Goal: a formation energy of −0.5585 eV/atom (within 0.0040 eV/atom) for GaIn5Te3Se3 (single layer), to be reached by adjusting the share of In replaced by Al. All runs used r2SCAN in VASP 6.6.1. We could run the calculations at 0, 20, 60, 80 and 100 %, and at no other settings.

The first run, at 60 %, gave −0.6059 eV/atom.

Since the value was too low and one run gave no direction, the next run was placed at 100 %. Result: −0.6191 eV/atom.

The result moved away from the target, so the setting was changed to 20 %, on the other side. Result: −0.5609 eV/atom.

The search ended here, since the result was inside the tolerance. Total: three runs.

The runs were as follows, in the order they were done.

| share replaced (%) | formation energy (eV/atom) |
|---|---|
| 60 | −0.6059 |
| 100 | −0.6191 |
| 20 | −0.5609 |